Which of 12 crystals of space group P3m1 has a maximum zone-centre phonon frequency without LO shift of 215.5 cm⁻¹, within 20.0 cm⁻¹? To find out, the maximum zone-centre phonon frequency without LO shift is calculated with PET-OMat-S in UPET 0.3.1 for one candidate at a time. As a starting point, earlier calculations supply the bulk modulus of each candidate, summarised below.

| candidate | bulk modulus (GPa) |
|---|---|
| Si5Sn | 74 |
| CdZnS2 | 59 |
| Mo3GeSnC3 | 116 |
| TiCo8Mo3 | 189 |
| SiPb3Se | 26 |
| VMoSi2C4 | 202 |
| Al4GaInN6 | 171 |
| Ta3Co2NiSi3 | 175 |
| TiTaVC3 | 275 |
| Mg3Cd3SeS5 | 52 |
| TaNb2CN2 | 305 |
| HfTaVN3 | 258 |

The search is guided by a trend seen in earlier results for crystals of space group P3m1, namely that those with a higher bulk modulus mostly also have a higher maximum zone-centre phonon frequency without LO shift.

1. We begin with Si5Sn, whose maximum zone-centre phonon frequency without LO shift comes out at 477.6 cm⁻¹.
2. We are above the target, so a crystal with a lower bulk modulus comes next. For Mg3Cd3SeS5, with 52 GPa, the value is 365.1 cm⁻¹.
3. Since the value is too high, we choose SiPb3Se, which has a lower bulk modulus of 26 GPa. The calculation yields 212.0 cm⁻¹.

This crystal therefore meets the target of 215.5 cm⁻¹ within the tolerance, and the search ends after three runs.